## Tuning the density of Si3Ge2SnC2 (Cm) by biaxial strain in the (001) plane

At which biaxial strain in the (001) plane does the density of Si3Ge2SnC2 (Cm) reach 4.455 g/cm³, within 0.006 g/cm³? This is answered here by calculations with PBE in SIESTA 5.4.2. For reference, the available settings are -1, -0.5, 0, +0.5 and +1 %, and no others.

At 0 %, the first calculation yields 4.510 g/cm³. So far the result is too high, and stretching a crystal usually lowers its density. The search therefore continues with +0.5 %, and the value becomes 4.481 g/cm³.

From the last two runs, a linear estimate gives roughly +0.95 %. The next run is at +1 %, the nearest available setting, with a result of 4.451 g/cm³. This falls within the tolerance, so the search is complete.